### Which of the crystals that contain chlorine reaches a wanted density

I look among 10 crystals that contain chlorine for one with a density of 3.531 g/cm³ within 0.200 g/cm³, calculating each candidate in turn with LDA in VASP 6.6.1. The mean atomic mass of each candidate is already known and is listed below.

| candidate | mean atomic mass (u) |
|---|---|
| Ag2ICl (R-3m) | 94.5 |
| K4IBrCl2 (P2/m) | 54.3 |
| Au2ICl (R-3m) | 139.1 |
| YBiCl2O2 (P4mm) | 66.8 |
| Ba2Cu3Cl2O4 (I4/mmm) | 54.6 |
| BaCl2 (fluorite) | 69.4 |
| Na2ICl (R-3m) | 52.1 |
| PdCl2 (rutile) | 59.1 |
| LiCdCl3 (cubic perovskite) | 45.1 |
| Cu2ICl (R-3m) | 72.4 |

Among crystals that contain chlorine, those with a higher mean atomic mass have mostly shown a higher density in earlier results. I relied on this when selecting candidates.

1. Starting with LiCdCl3, I obtain a density of 2.902 g/cm³.
2. The result is too low. I move to a higher mean atomic mass and try Na2ICl (52.1 u), which gives 3.397 g/cm³.

It matches the target of 3.531 g/cm³, so the search ends with this crystal.